Biaxial strain in the (10-10) plane and the maximum zone-centre phonon frequency without LO shift of AlAs (wurtzite)

At which biaxial strain in the (10-10) plane does the maximum zone-centre phonon frequency without LO shift of AlAs (wurtzite) reach 381 cm⁻¹, within 1 cm⁻¹? Calculations with AM05 in SIESTA 5.4.2 answer this. Only the settings -3, -2, -1 and 0 % are available for runs.

First, a run at -2 %. It gives 373 cm⁻¹. This value is too low. With only one run, the direction is open. A second run at -1 % gives 365 cm⁻¹. Drawing a straight line through the last two results gives about -3.0 %. The run at -3 %, the nearest setting, yields 381 cm⁻¹. The result lies within the tolerance. No further runs are needed.